The lattice parameter c of NaNbSO2 (P4/mmm) as a function of the pressure

The question is this. At which pressure does the lattice parameter c of NaNbSO2 (P4/mmm) reach 4.8919 Å, within 0.0100 Å? Calculations with PBEsol in the unnamed plane-wave code will answer it. Runs are possible at 0, 5, 10, 15 and 20 GPa, and at no other setting.

We begin at 0 GPa. The result is 4.9716 Å. The current value is too high. We recall that pressure usually shortens the lattice parameters. This points to 5 GPa as the next setting, and the calculation gives 4.8912 Å. This meets the target. At 5 GPa, the value is 4.8912 Å, close enough to 4.8919 Å. The search took two runs. If we interpolate between the runs, exactly 4.8919 Å corresponds to about 4.96 GPa.